# The share of Al replaced by Ga at which Al2PBr (single layer) reaches a target lattice parameter b

We look for the share of Al replaced by Ga that brings the lattice parameter b of Al2PBr (single layer) to 4.905 Å within 0.001 Å, calculating with PBEsol in VASP. Within this protocol, a run can be made at each of 0, 25, 50, 75 and 100 %, and at no setting outside this list.

At 25 %, the starting point, the calculation gives 4.930 Å.
The value lies above the target, and a single point does not tell the direction, so we try 75 % next and obtain 4.908 Å.
The direction was right and the step too short, so 100 % is tried next and yields 4.905 Å.
With this the target of 4.905 Å is met within the tolerance, and the search is complete.

The table below lists all runs described above, in the order in which they were carried out.

| share replaced (%) | b (Å) |
|---|---|
| 25 | 4.930 |
| 75 | 4.908 |
| 100 | 4.905 |